The search looks among 10 crystals of space group Amm2 for one with an effective electron mass of 0.65 mₑ ± 0.01 mₑ. Candidates are calculated one by one with PBEsol in Quantum ESPRESSO.

For each candidate, the band gap is known from earlier calculations:

```
candidate	band gap (eV)
HfPN3	0.78
LiLaTi2O6	2.36
SrCaZr2O6	3.52
VIn2PO8	2.86
TaVSb2O10	1.30
Li8SiSnO8	3.37
Al3BAs4	0.40
TaNbAg2O6	1.37
BaCaZr2O6	3.37
NaNbO3	2.03
```

Earlier results show a trend for crystals of space group Amm2. Those whose band gap is larger mostly have a larger effective electron mass, and this guides the selection. The search begins with SrCaZr2O6, which gives 0.84 mₑ. The result exceeds the target. Moving to a smaller band gap, we take VIn2PO8 (2.86 eV), which gives 0.53 mₑ. Too low. Next is Li8SiSnO8, whose band gap is larger at 3.37 eV. Result: 0.65 mₑ. This crystal meets the target of 0.65 mₑ, and the search stops here.